Finding the shear strain between [010] and [100] that gives VPO5 (C2/m) a target effective hole mass

At which shear strain between [010] and [100] does the effective hole mass of VPO5 (C2/m) reach 2.272 mₑ, within 0.010 mₑ? Calculations with PBEsol in VASP answer this. Calculations are available only at the following settings: 0, +1.5, +3 and +4.5 %.

The search begins at 0 %, with a result of 2.224 mₑ. The opening run took the outermost setting and fell short of the target. This leaves a single direction open. Moving to +3 % gives 2.315 mₑ. A straight line through the last two runs reaches the target at about +1.6 %. The nearest available setting is +1.5 %, which gives 2.248 mₑ. No setting meets the tolerance. The target of 2.272 mₑ lies between the results for the neighbouring settings +1.5 % and +3 %, but neither is close enough. The nearer one is +1.5 %, with 2.248 mₑ. A straight line between the two results reaches the target at about +2.0 %.

Each run mentioned so far appears in the table below, listed in the order of calculation.

| strain (%) | hole mass (mₑ) |
|---|---|
| 0 | 2.224 |
| 3 | 2.315 |
| 1.5 | 2.248 |